The question here is at which biaxial strain in the (100) plane the volume per atom of BaSrTi2O6 (P4/mmm) reaches 13.06 Å³, within 0.04 Å³. It is answered with CHGNet 0.3.0 calculations in the chgnet package. For this question the available runs cover -2.4, -1.2, 0, +1.2 and +2.4 % only.

The first run, at 0 %, gives 12.70 Å³. So far the result is too low. It is known that stretching a crystal usually gives it more volume, so +1.2 % is the natural next step, and it gives 12.88 Å³.

Taking a straight line through the previous two runs, the target falls at about +2.4 %, and the closest setting that can be used, +2.4 %, produces 13.08 Å³. This result lies within the tolerance, and the search ends.

The runs described above are listed in the table below in the order in which they were made.

```
strain (%)	volume per atom (Å³)
0	12.70
1.2	12.88
2.4	13.08
```